## Screening crystals of space group Ama2 for a wanted formation energy

We have 15 crystals of space group Ama2 and want the one whose formation energy is −1.22 eV/atom, within 0.06 eV/atom. Each candidate gets its own PBE+U calculation in VASP 6.6.1, one after another. Each candidate's volume per atom is already known from earlier calculations, and the table below lists them:

| candidate | volume per atom (Å³) |
|---|---|
| KMnAgO2 | 16.9 |
| Cr2SnO4 | 16.8 |
| Na2Co2Si2O7 | 12.9 |
| KMnTlO2 | 19.8 |
| Ba3TiFe2O8 | 14.7 |
| Li2Mn2Si2O7 | 11.3 |
| Co2Ag2Ge2O7 | 14.2 |
| SrMnSn2O7 | 16.2 |
| Ni2Ag2Si2O7 | 13.1 |
| CrIn2Fe3O9 | 11.8 |
| V2AgAuO4 | 13.0 |
| CaMnGe2O7 | 13.9 |
| Gd2Mn3Ru | 18.0 |
| BaMnSe2O7 | 14.4 |
| Cr2PbO4 | 16.7 |

Earlier results for crystals of space group Ama2 show that a larger volume per atom mostly goes with a higher formation energy, and we use that to pick the next candidate. Beginning with Gd2Mn3Ru, we get a formation energy of −0.01 eV/atom. We're above the target, so we pick Ni2Ag2Si2O7, whose volume per atom of 13.1 Å³ is smaller. That gives −1.87 eV/atom. Following a straight line through the last two results lands at a volume per atom near 14.8 Å³. Ba3TiFe2O8, at 14.7 Å³, is the nearest remaining match, and it gives −2.76 eV/atom. That went the wrong way: Ba3TiFe2O8 takes us further from the target, which shows the volume per atom alone doesn't decide it. We keep going. Since that is too low, KMnAgO2, with a larger volume per atom of 16.9 Å³, is next. Result: −1.26 eV/atom. With that result, close to −1.22 eV/atom, this crystal is the one the search was looking for.